Finding the biaxial strain in the (111) plane that gives Li2O (antifluorite) a chosen volume per atom

At which biaxial strain in the (111) plane does the volume per atom of Li2O (antifluorite) come to 8.392 Å³? The tolerance is 0.020 Å³. To answer this, I ran PET-OMat-S calculations in UPET 0.3.1. The calculations can only be done at -1.2, 0, +1.2 and +2.4 %.

At 0 %, the first run gives 8.254 Å³. So far the result is too low. Since stretching a crystal usually gives it more volume, the next setting should be +2.4 %. The run with +2.4 % gives 8.550 Å³.

Following a straight line through the last two points, the target lies near +1.1 %. The next run is therefore at +1.2 %. It gives 8.401 Å³. This is within the tolerance. The search is complete.